Finding the biaxial strain in the (001) plane at which KF (rock salt) reaches a target minimum direct gap

For KF (rock salt), which biaxial strain in the (001) plane brings the minimum direct gap to 8.991 eV? We accept a result within 0.010 eV. Calculations are done with PBE0@PBE, using GPAW. These calculations start from structures relaxed with PBEsol. The available settings are -1, 0, +1 and +2 %. No other values can be run.

We start at 0 %. The result is 9.202 eV.

The value is too high. We do not yet know the direction, so we try +2 %. This gives 8.998 eV. Result: +2 %, with 8.998 eV. That meets the target. Runs used: two runs.